At which biaxial strain in the (001) plane does AlBN2 (P-4m2) reach a Debye temperature of 1139 K, within 3 K? We settle this with PBEsol calculations done in Quantum ESPRESSO 7.5. The available settings are 0, +1.5, +3 and +4.5 %, and any answer must come from this list.

A first run at 0 % yields 1193 K. The first run already used the setting at the end of the range, and its value came out too high. Only settings on one side remain, so the next run used +3 %, which gave 1164 K. A straight line through the last two runs reaches the target at about +5.6 %. The nearest setting available is +4.5 %, and it gives 1137 K. This lies close enough to the target value of 1139 K, so no further runs are needed.

The table below lists all runs described above, in the order in which they were made.

```
strain (%)  elastic Debye temperature (K)
0                                    1193
3                                    1164
4.5                                  1137
```